## Finding the share of Be replaced by Al that gives BeRh (CsCl type) a chosen Debye temperature

For BeRh (CsCl type), we look for the share of Be replaced by Al that gives a Debye temperature of 491.58 K (within 2.00 K). Calculations with PET-OMAD-S in UPET 0.3.1 will tell us. We can only run the calculation at a fixed set of settings. These are 0, 33.3, 66.7 and 100 %.

Our starting point is 66.7 %. There the value is 496.20 K. We are too high, and one point says nothing about the slope. Next we run at 33.3 %, and get 500.05 K. The value moved away from the target. We reverse and run at 100 %. This gives 488.10 K. No setting reaches the target. The target of 491.58 K lies between the results for 66.7 % and 100 %, which are neighbours, but neither is within the tolerance. The closest is 100 %, with 488.10 K. A straight line between the two results reaches the target at about 86 %.